At which strain along [110] under uniaxial stress does the density of Sr2TiSnO6 (Fm-3m) come to 5.64 g/cm³, within 0.01 g/cm³? Calculations with rigid-ion Morse, run in LAMMPS, are used to find out. The settings open to calculation are limited to -1.2, 0, +1.2 and +2.4 %.

Starting at 0 %, the result is 5.71 g/cm³.

At this stage the result is too high. It is known that stretching a crystal usually lowers its density, so the search moved to +2.4 %, which gave 5.64 g/cm³. This meets the target within the tolerance, so the search is complete after two runs.